# Searching crystals that contain magnesium for a given volume per atom

Among 10 crystals that contain magnesium we look for a crystal whose volume per atom is 11.07 Å³ to within 0.60 Å³. Each candidate is calculated separately with PBE, using VASP 6.6.1.

The mean atomic mass of each candidate is known beforehand. The values are:

```
candidate,mean atomic mass (u)
MgNi3Si (Pm-3m),45.69
MgCdTe2 (Cm),97.98
MgW2 (cubic Laves),130.66
Mg14AlGa (P-6m2),27.31
MgZnSiSnN4 (I-4),36.56
MgZn3TeSe2S (Pm),67.26
KLaMgMoO6 (F-43m),39.43
MgTl2As2 (R-3m),116.58
Mg2Ti3O8 (P6_3mc),24.63
Ca3MgO4 (Pm-3m),26.07
```

For crystals that contain magnesium, earlier results indicate that a higher mean atomic mass mostly goes with a larger volume per atom. The search uses this relation.

The calculation for MgZnSiSnN4, the first candidate, gives a volume per atom of 12.29 Å³. The value is too high. Moving to a lower mean atomic mass, we calculate Mg14AlGa, whose mean atomic mass is 27.31 u, and obtain 21.86 Å³. Against the rule of thumb, Mg14AlGa lies further from the target than the previous candidate. Factors other than the mean atomic mass also play a part. The search continues. A candidate with a lower mean atomic mass should bring the value down. The next one is Mg2Ti3O8, whose mean atomic mass is 24.63 u, and it gives 11.19 Å³. With a result this close to 11.07 Å³, this crystal is the one looked for, and the search is complete.